In this example we search among 12 crystals of the CsCl type. The goal is a net spin moment per atom of 2.0 μB, within 0.1 μB. We run PBE calculations in the unnamed code, one candidate after another.

Here is a table of the density of states near the Fermi level for all candidates. The values come from earlier calculations.

| candidate | DOS within 0.2 eV of the Fermi level (states/eV per atom) |
|---|---|
| FeRu | 1.397 |
| NiPd | 1.417 |
| MnPt | 0.556 |
| MnCo | 0.867 |
| CoCu | 0.929 |
| MnHg | 0.782 |
| FePd | 1.403 |
| FePt | 1.337 |
| MnNi | 0.771 |
| CoMo | 1.367 |
| MnPd | 0.541 |
| FeCo | 0.695 |

Earlier results for crystals of the CsCl type show a trend. Those with a higher density of states near the Fermi level mostly have a smaller net spin moment per atom. We use this to guide our choice. First we calculate CoMo. The result is 1.1 μB. The result is below what we want. We turn to MnCo, which has a lower density of states near the Fermi level of 0.867 states/eV per atom. Its calculation gives 2.0 μB. This crystal fits. The search is over.